What share of Ta replaced by Nb gives TaGe2 (P6_222) the density we are after

To find the share of Ta replaced by Nb at which TaGe2 (P6_222) has a density of 8.56 g/cm³ (within 0.20 g/cm³), I did a series of MACE-MPA-0 runs with MACE. We can run at 0, 33.3, 66.7 and 100 %, but not at anything in between or beyond those.

Starting at 66.7 %, I obtained 9.10 g/cm³. Since the result is above the target and one run says nothing about the direction, I ran a second calculation at 100 %, which came to 8.08 g/cm³. So the search ends without a match. The target, 8.56 g/cm³, falls between the results for the neighbouring settings 66.7 % and 100 %, and neither is within the tolerance. The closest result is 8.08 g/cm³, for 100 %. On a straight line between the two, the target would be met at about 84 %.